For W (bcc), the strain along [110] under uniaxial stress is sought at which the density equals 19.179 g/cm³ within a tolerance of 0.005 g/cm³. The density is calculated with MACE-MPA-0 using MACE 0.3.16. Calculations are available only at -1.5, -1, -0.5 and 0 %.

The search begins at -1 %, where the result is 19.146 g/cm³.

The value obtained so far is too low. Since stretching a crystal usually lowers its density, the next setting is -1.5 %, which gives 19.177 g/cm³. This lies within the tolerance, and no further runs are required.